Target: an effective electron mass of 0.470 mₑ ± 0.030 mₑ, sought among 14 crystals of three elements. Each candidate is a separate LDA (VWN) calculation in FLEUR MaX-R8.1. The calculations use structures previously relaxed with a different method, r2SCAN.

Previous calculations supply the minimum direct gap of each candidate, shown in the table that follows.

| candidate | minimum direct gap (eV) |
|---|---|
| LiTaO2 (P6_3/mmc) | 1.890 |
| Si3GeO8 (C2/m) | 3.945 |
| B3Sb2As (P3m1) | 0.993 |
| ZrHf2O6 (P-3m1) | 3.533 |
| CsSnBr3 (cubic perovskite) | 0.439 |
| GaBP2 (P3m1) | 1.020 |
| Ca3ZnO4 (Pm-3m) | 1.046 |
| CdPbSe2 (R-3m) | 0.633 |
| NaAgBr2 (P3m1) | 1.449 |
| HfZnO3 (R-3) | 4.115 |
| Na4Br3Cl (Pm-3m) | 4.046 |
| Tl3SbBr6 (Fm-3m) | 0.794 |
| ZrSiC2 (P6_3mc) | 0.846 |
| LuSbO3 (R-3) | 3.210 |

Earlier results for crystals of three elements show that those with a larger minimum direct gap mostly have a larger effective electron mass, and this guided the choice of candidates. A first calculation for LuSbO3 returns 0.657 mₑ. To bring the value down, a candidate with a smaller minimum direct gap is needed. LiTaO2, whose minimum direct gap is 1.890 eV, gives 1.405 mₑ. The result for LiTaO2 moved away from the target, against the rule of thumb, so minimum direct gap does not decide the matter on its own. The search continues. With the result too high, the next choice is CsSnBr3, which has a smaller minimum direct gap (0.439 eV). The calculation gives 0.105 mₑ. Draw a straight line through the last two results. It reaches the target near a minimum direct gap of 0.846 eV. The closest remaining candidate is ZrSiC2 (0.846 eV), and it gives 0.479 mₑ. The result lies within the tolerance, which makes this the crystal being looked for.